At which pressure does the lattice parameter c of SiGe4C3 (Pmm2) come to 5.8823 Å, within 0.0040 Å? Calculations with r2SCAN+rVV10 in VASP answer this. The data set covers 0, 2, 4 and 8 GPa and no intermediate settings.

A first calculation at 0 GPa yields 5.9569 Å. The value so far is too high. Since pressure usually shortens the lattice parameters, the next run uses 2 GPa, which gives 5.9373 Å. By a linear estimate from the last two runs, the target lies at about 7.6 GPa. Running at 8 GPa, the nearest available setting, gives 5.8833 Å. That result is close enough to 5.8823 Å, and the search stops after three runs.